The pressure that gives NaCl (rock salt) a chosen volume per atom

For NaCl (rock salt), the volume per atom depends on pressure. The aim is a value of 20.1 Å³, within 0.2 Å³. The calculations are done with PBEsol in SIESTA. The settings at which a calculation may be performed are restricted to 0, 2, 4 and 6 GPa.

The first run is at 0 GPa. It gives 22.2 Å³.
So far the result was too high. It is known that pressure lowers the volume per atom. That pointed to 2 GPa as the next setting. The run gave 20.8 Å³.
The direction was right. The step was too short. So 4 GPa is next, and it gives 19.7 Å³.
The search ends without a match. 2 GPa and 4 GPa are neighbouring settings. Their results bracket 20.1 Å³. Both miss the tolerance. 4 GPa comes closest, with 19.7 Å³. Linear interpolation puts the target at about 3.3 GPa.

The next table gathers the runs. Each row is one run, in the order it was made.

\begin{tabular}{lr}
\hline
pressure (GPa) & volume per atom (Å³) \\
\hline
0 & 22.2 \\
2 & 20.8 \\
4 & 19.7 \\
\hline
\end{tabular}